### Screening films with (11-20) faces by ionisation energy

Using Quantum ESPRESSO 7.5 with HSE06, we calculate the ionisation energy of 10 films with (11-20) faces, one at a time, looking for a value of 3.384 eV within 0.200 eV. Each crystal structure was first relaxed with PBEsol, and the calculations were then performed on the relaxed structures. The table below lists the band gap of every candidate, taken from earlier calculations.

```
candidate,crystal structure,film,band gap (eV)
Li2BrF(11-20),–,"8 Å, F at the surface",5.929
Li2BrCl(11-20),–,"8 Å, Cl at the surface",6.435
Sr2PH(11-20),P3m1,8.8 Å,1.876
LiBr(11-20),–,"8 Å, Br at the surface",6.156
LiAg2BrCl2(11-20),P3m1,3.8 Å,3.931
Y2ScAlN4(11-20),–,"8 Å, Al at the surface",2.320
YScN2(11-20),–,"8 Å, Sc at the surface",1.901
Li2IBr(11-20),–,"8 Å, I at the surface",5.679
CsRbH2(11-20),R-3m,10.7 Å,2.836
Al2PN(11-20),R3m,3.4 Å,3.565
```

For films with (11-20) faces, previous calculations suggest that the band gap and the ionisation energy tend to rise together. We choose the next candidate on that basis.

For Li2BrCl(11-20), the first candidate, the calculated ionisation energy is 8.037 eV.

The result is above the target, so we move to a crystal with a smaller band gap. We choose YScN2(11-20) (1.901 eV), which gives 3.460 eV.

That is within the tolerance, so the search ends here after two runs.